The question is at which biaxial strain in the (001) plane the minimum direct gap of AlGa6SbAs6 (Cm) reaches 0.31 eV, within 0.01 eV. I answered it with PBEsol calculations in GPAW 26.7.0. Calculations can only be done at -1.6, -0.8, 0, +0.8 and +1.6 %.

Starting at 0 %, the result is 0.29 eV. This falls short of the target. A second run at +0.8 % is needed to see which way to move, and it gives 0.26 eV. A straight line through the last two runs reaches the target at about -0.53 %. The nearest available setting is -0.8 %, which gives 0.32 eV. This is close enough to 0.31 eV, and the search ends after three runs.